## Finding the biaxial strain in the (10-10) plane that gives PtIr (R-3m) a chosen Fermi velocity

We want to know the biaxial strain in the (10-10) plane at which PtIr (R-3m) has a Fermi velocity of 4.576 ×10⁵ m/s, to within 0.030 ×10⁵ m/s. The runs below were done with WC in FLEUR MaX-R8.1. The structures used here are not relaxed with the same method. They were relaxed earlier with r2SCAN. Results can be looked up for the settings -1.5, 0, +1.5 and +3 %, but not for any intermediate setting.

The search begins with a run at 0 %. The result is 4.805 ×10⁵ m/s.

The result is above the target. A single run does not tell us the direction, so a second one follows at +3 %, giving 4.425 ×10⁵ m/s.

A linear estimate from the last two runs puts the target near +1.8 %. We use the closest available setting, +1.5 %, and get 4.575 ×10⁵ m/s.

The result lies within the tolerance, and no further runs are needed.